My goal was a density of 6.4 g/cm³ for PbSe (rock salt), within 0.1 g/cm³, by adjusting the share of Pb replaced by Sn. I did the calculations in MACE at the MACE-MPA-0 level. Runs are possible only at 0, 25, 50, 75 and 100 %.

Starting at 25 %, I got a value of 7.4 g/cm³. That is too high, and from one run I couldn't tell which way to go, so I tried 75 % next. It gave 6.4 g/cm³. That falls within the tolerance, so I did not need further runs. It took two runs in all.